## Solution: choosing among crystals of three elements by maximum zone-centre phonon frequency without LO shift

We look among 13 crystals of three elements for one with a maximum zone-centre phonon frequency without LO shift of 383 cm⁻¹, within 20 cm⁻¹. Each candidate is calculated separately with PET-OMat-S in UPET 0.3.1.

The following table gives the known mean atomic mass of each candidate.

```
candidate              mean atomic mass (u)
Cu2PtRh (P4/mmm)                        106
Ti2CoPt (P4/mmm)                         87
La6AlSb (P4/mmm)                        123
TaNb4N5 (I4/mmm)                         62
Fe3RuN (C2)                              57
MgAgP (P-62m)                            54
CuAuSn8 (C222)                          121
MnCoRu2 (P3m1)                           79
TiSiC2 (P-4m2)                           25
Si3Pb2C5 (P3m1)                          56
Cu5Au3Sn8 (Pm)                          116
HfPdSn (half-Heusler)                   135
Ti3MoSi2 (P-3m1)                         49
```

Previous results for crystals of three elements indicate that the maximum zone-centre phonon frequency without LO shift is mostly lower when the mean atomic mass is higher. That helps us choose among the candidates. For MgAgP, the first crystal we calculate, the maximum zone-centre phonon frequency without LO shift is 281 cm⁻¹. With the value too low, the next choice is Ti3MoSi2, which has a lower mean atomic mass of 49 u and gives 375 cm⁻¹. This is the crystal that meets the target of 383 cm⁻¹, so the search is complete.